Finding a crystal with a given ionisation energy among films with (100) faces

Task: among 13 films with (100) faces, find one whose ionisation energy is 5.287 eV, within 0.090 eV. Candidates are computed one after another. We use r2SCAN in VASP 6.6.1. The geometry of each crystal was first relaxed with PBEsol. Earlier calculations give the band gap of each candidate. The table lists these values.

| candidate | crystal structure | film | band gap (eV) |
|---|---|---|---|
| AlIn4As5(100) | I-4m2 | 4.3 Å | 1.8 |
| Sn2SeS(100) | Pmn2_1 | 6.2 Å | 0.7 |
| Zn6Te5Se(100) | C2 | 6.4 Å | 1.9 |
| SrZrO3(100) | Pnma | 11.6 Å | 4.1 |
| SiGe(100) | Pmma | 9.8 Å, H-capped | 1.3 |
| Al4GaSb5(100) | Imm2 | 4.4 Å | 1.6 |
| Y2TeO2(100) | I4/mmm | 3.9 Å | 1.6 |
| AlGaInBiSb4(100) | I-4 | 12.8 Å | 0.7 |
| ZnCd4Se2S3(100) | Imm2 | 8.2 Å | 2.1 |
| Si4C(100) | I-4m2 | 3.5 Å | 0.2 |
| TiO2(100) | P4_2/mnm | 11.5 Å | 2.4 |
| Al3As2P(100) | I-4m2 | 5.9 Å | 0.5 |
| ZrGeO4(100) | I-4m2 | 7.6 Å | 3.4 |

We limit the rule to films with (100) faces. For these, earlier results show that a larger band gap mostly means a higher ionisation energy. The next candidate is chosen accordingly.

The search begins with Si4C(100). It gives 4.590 eV.

The result lies below the target. So we move to a larger band gap. Sn2SeS(100), with 0.7 eV, gives 5.030 eV.

Too low. The next candidate needs a larger band gap. We take SiGe(100), at 1.3 eV. The result is 4.680 eV.

SiGe(100) did not behave as expected. Its value moved away from the target. The band gap alone does not decide the result. We continue. Because the value is too low, the search turns to Zn6Te5Se(100), which has a larger band gap (1.9 eV). The calculation gives 5.545 eV.

This is too high. So a crystal with a smaller band gap comes next. That is Y2TeO2(100), with a band gap of 1.6 eV. It gives 4.646 eV.

A straight line through the last two results puts the target at a band gap of about 1.8 eV. Among those left, AlIn4As5(100) comes nearest, at 1.8 eV. It gives 5.346 eV.

This matches the target of 5.287 eV. The crystal sought is found after six runs.